Tuning the lattice parameter c of GePb3C2 (P3m1) by pressure

Looking for the pressure that gives GePb3C2 (P3m1) a lattice parameter c of 22.1066 Å (within 0.0200 Å). Using MACE-MPA-0 in MACE. We can compute at 0, 1, 2 and 3 GPa and at no other settings.

Initial setting 1 GPa. Got 22.3586 Å.

Value too high at this point. Pressure usually shortens the lattice parameters, so we try 3 GPa next. The run gives 22.1095 Å. This is within the tolerance of the target. The search ends.